Our target is a minimum direct gap of 1.307 eV for SnC (zinc blende), with a tolerance of 0.020 eV. The quantity to vary is the pressure. Calculations are done with mBJ in VASP. The crystal structures were relaxed beforehand with PBE. The calculations are limited to the settings 0, 4, 8 and 12 GPa.

At 0 GPa, the calculation gives 1.128 eV.

A first result below the target at the outermost setting leaves only one direction open. The search therefore turns to 4 GPa and finds 1.295 eV. The tolerance is met. The search took two runs.